This entry determines, by calculations with MACE-MPA-0 in MACE, the biaxial strain in the (0001) plane that brings the volume per atom of MgFe4NiO8 (R3m) to 11.11 Å³ within 0.02 Å³. Results can be obtained at -2.4, -1.6, -0.8 and 0 % and at no other setting.

The search begins at 0 %, which gives 11.23 Å³. Given that stretching a crystal usually gives it more volume, a value that is too high points towards −1.6 %. The run at that setting gives 11.01 Å³. A linear estimate from the last two results places the target near −0.87 %. The closest setting that can be used is −0.8 %, which yields 11.12 Å³. That result lies within the tolerance, and the search is complete.

For reference, the runs are set out below in the order in which they were made.

```
strain (%)  volume per atom (Å³)
0                          11.23
−1.6                       11.01
−0.8                       11.12
```